Using PET-OMat-S in UPET 0.3.1, the elastic constant C11 is calculated for one candidate after another, in order to find which of 9 crystals that contain nitrogen reaches 174.2 GPa within 10.0 GPa.

The values of formation energy from earlier calculations are collected in the following table.

| candidate | formation energy (eV/atom) |
|---|---|
| Mn6Ni2CN (P4/mmm) | −0.1078 |
| BaLi4N2 (I4_1/amd) | −0.4422 |
| Zr2Hf2C3N (R-3m) | −1.2153 |
| Ti4Sn2CN (P-3m1) | −0.9429 |
| Ca3GeN (Pm-3m) | −0.7617 |
| Sc3Ga5N8 (P3m1) | −0.9030 |
| W3MoN4 (P3m1) | −0.1936 |
| Sc4CN3 (Pm-3m) | −1.5062 |
| Zr2Ta3N5 (I4/mmm) | −1.2575 |

The choice is guided by earlier results for crystals that contain nitrogen: where the formation energy is higher, the elastic constant C11 mostly takes a smaller value.

For Zr2Hf2C3N, the first candidate, the calculation gives 450.9 GPa.

To lower the result, the search moves to a higher formation energy: Mn6Ni2CN, with −0.1078 eV/atom, gives 167.5 GPa.

As this agrees with the target value of 174.2 GPa within the tolerance, this crystal is the one sought.